### Setting the mean nearest-neighbour distance of VO2 (P4_2/mnm) by means of thickness of a film with (100) faces

The mean nearest-neighbour distance of VO2 (P4_2/mnm) depends on the thickness of a film with (100) faces. The aim is a value of 1.769 Å, within 0.003 Å. The runs use LDA in CP2K. Calculations are available only at 4.5, 6.8, 9.1 and 11.3 Å.

The search starts at 9.1 Å. The result is 1.819 Å.

The value so far is above the target. The direction of change is not yet known. A second run at 4.5 Å gives 1.768 Å.

The target of 1.769 Å is reached within the tolerance. The search ends after two runs.